## Locating the pressure at which Pd4SiGe (P-6m2) attains a given lattice parameter c

For Pd4SiGe (P-6m2), the question is which pressure brings the lattice parameter c to 5.60 Å, within 0.01 Å. This is answered by calculations with PET-MAD-S 1.6 in UPET 0.3.1. Runs are limited to 0, 1.5, 3, 4.5 and 6 GPa, and no intermediate settings are available.

A first calculation is made at 0 GPa and gives 5.63 Å. So far the value is too high. It is known that pressure usually shortens the lattice parameters. The search therefore moves to 1.5 GPa, which gives 5.60 Å. The deviation from the target is now within the tolerance. In all, two runs were made.